Our aim was to tune the strain along [1-100] under uniaxial stress until the volume per atom of NiO (R-3m) came within 0.004 Å³ of 8.697 Å³. All runs were done in the unnamed plane-wave code with PBEsol. Only the settings -2, -1, 0, +1 and +2 % were possible for the runs.

We started at 0 % and got 8.740 Å³.
So far the value is too high. We know that stretching a crystal usually gives it more volume, so the next step was −2 %, which gave 8.696 Å³.
That lies within the tolerance of the target, so no more runs are needed.
Interpolated from our runs, the setting for exactly 8.697 Å³ is about −1.95 %.